### Solution: the share of Si replaced by Al needed for a given lattice parameter c of SiO2 (P3_121)

We look for the share of Si replaced by Al that brings the lattice parameter c of SiO2 (P3_121) to 5.70 Å, allowing a deviation of 0.01 Å. Each run uses MACE-MPA-0 in MACE 0.3.16. Only the settings 0, 4.17, 8.33 and 16.67 % are available for the runs, so the answer has to be one of these.

A first run is made at 4.17 %, and it gives 5.55 Å. This is too low, and a single run does not show which way to go, so a second run is made at 8.33 %. It gives 5.58 Å. The direction was right, the step too short. A run at 16.67 %, further in the same direction, gives 5.70 Å. That result is close enough to 5.70 Å, and the search stops after three runs.